LaScSi2O7 (C2): density against biaxial strain in the (001) plane

This search varies the biaxial strain in the (001) plane for LaScSi2O7 (C2). The target is a density of 4.214 g/cm³, give or take 0.006 g/cm³. The calculations use PET-MAD-S 1.6 in UPET. The runs are limited to -3, -2, -1 and 0 %.

A run at 0 % comes first. It gives 4.172 g/cm³. So far the result is too low. Since stretching a crystal usually lowers its density, the next run uses -2 %. The result is 4.252 g/cm³. A straight line through the last two runs reaches the target at about -1.1 %. The nearest available setting is -1 %. It gives 4.211 g/cm³. This is within the tolerance of the target, 4.214 g/cm³. The search ends here, after three runs.